Calculations with HSE06 in VASP are made for one candidate after another, to find which of 10 films with (100) faces that contain oxygen has an ionisation energy of 5.831 eV within 0.100 eV. The crystal structures had been relaxed beforehand with a different method, PBEsol.

Earlier calculations give the band gap of each candidate, listed below.

| candidate | crystal structure | film | band gap (eV) |
|---|---|---|---|
| MgZnO2(100) | Pmmn | 6.0 Å | 2.480 |
| TiSiO4(100) | Cmmm | 12.5 Å | 2.774 |
| ZrGeO4(100) | I-4m2 | 5.7 Å | 4.313 |
| AlIn2Cu3O6(100) | – | 14 Å, O at the surface | 1.271 |
| HfWO4(100) | P2_1 | 9.8 Å | 0.860 |
| HfTiO4(100) | C2 | 7.3 Å | 4.762 |
| ZrTiO4(100) | I-4m2 | 7.8 Å | 4.650 |
| ZrHfO4(100) | P2_1 | 10.1 Å | 4.891 |
| YVO4(100) | I4_1/amd | 10.7 Å | 4.300 |
| GeO2(100) | P4_32_12 | 10.0 Å | 4.984 |

The choice is guided by earlier results for films with (100) faces that contain oxygen: in these, a larger band gap mostly accompanies a higher ionisation energy.

1. For the first candidate, ZrGeO4(100), the ionisation energy is found to be 7.503 eV.
2. The result exceeds the target, so the search turns to a smaller band gap. With MgZnO2(100), whose band gap is 2.480 eV, the value is 5.885 eV.

This crystal is the one sought, and the search ends here.